We want to find, among 8 crystals of space group I-42d that contain nitrogen, a crystal whose minimum direct gap is 3.2 eV, allowing 0.1 eV. The minimum direct gap is calculated for one candidate after another with r2SCAN in GPAW 26.7.0. The geometry of each crystal comes from an earlier relaxation with PBEsol. For every candidate we already have the mean atomic mass, and the table gives it.

| candidate | mean atomic mass (u) |
|---|---|
| Ge2SiN4 | 32.8 |
| NaPN2 | 20.5 |
| LiPN2 | 16.5 |
| MgSiN2 | 20.1 |
| AgPN2 | 41.7 |
| ScInN2 | 46.9 |
| GaInN2 | 53.1 |
| InBN2 | 38.4 |

Among crystals of space group I-42d that contain nitrogen, a higher mean atomic mass has mostly gone with a smaller minimum direct gap in earlier results. We use this to decide which candidate to try.

For LiPN2, the first candidate, the minimum direct gap is 5.2 eV. We are above the target, so we move to a higher mean atomic mass and take Ge2SiN4 (32.8 u). The result is 3.2 eV. This crystal satisfies the requirement, and we can stop after two runs.